This search runs through 16 crystals that contain tin one by one. It stops at an effective electron mass of 0.34 mₑ, within 0.03 mₑ. All calculations use PBE in GPAW.

Each candidate has a band gap from earlier calculations. These are listed below.

```
candidate             band gap (eV)
HfSi2SnO8 (C2)                  3.4
CsRbSnBr2Cl4 (I-4m2)            2.0
Mg2Zn2SiSnO8 (Imm2)             1.8
Na2MoSnO6 (R-3)                 2.2
ZrSi2SnO8 (P1)                  3.3
Rb2Sn2O3 (R-3m)                 1.2
Cs2SnI3Cl3 (Fmm2)               0.8
Li2CdSnS4 (Pmn2_1)              1.9
Ag2SnCl6 (P4/mnc)               1.2
Cs2SnPbI6 (P4/mmm)              0.8
CaSnBi2O6 (R-3)                 2.8
Si2GeSnO8 (Amm2)                1.8
Ca2ZrSnO6 (P4/mmm)              2.6
KScHfSnO6 (Pm)                  2.6
Zr2GeSnO8 (I-42m)               2.3
BaTi2SnO6 (Amm2)                2.0
```

The choice is guided by earlier results for crystals that contain tin. There, a larger band gap usually means a larger effective electron mass.

1. First up: CsRbSnBr2Cl4, with a calculated effective electron mass of 0.54 mₑ.
2. Too high. Rb2Sn2O3, with a smaller band gap of 1.2 eV, comes next. It yields 0.33 mₑ.

This is the crystal sought. The search ends.